Picking out one of the crystals with the zinc-blende structure by its lattice parameter a

Goal: find, among 13 crystals with the zinc-blende structure, a crystal with a lattice parameter a of 4.25 Å, within 0.09 Å. We run PBEsol in the unnamed code on one candidate at a time. We already have the mean atomic mass for every candidate, listed below.

| candidate | mean atomic mass (u) |
|---|---|
| BeSe | 44 |
| CuI | 95 |
| CuO | 40 |
| AlN | 20 |
| InP | 73 |
| MgTe | 76 |
| CoO | 37 |
| InSb | 118 |
| LiH | 4 |
| InN | 64 |
| InAs | 95 |
| InBi | 162 |
| GaAs | 72 |

Earlier results for crystals with the zinc-blende structure show that those with a higher mean atomic mass mostly have a larger lattice parameter a. We can use that to guide the choice. First up is InBi: 6.72 Å. The value being too high, the search turns to BeSe, which has a lower mean atomic mass (44 u). Its calculated value is 5.13 Å. Since the result is above the target, we pick LiH with its lower mean atomic mass of 4 u. That gives 4.26 Å. So this is the crystal we were looking for.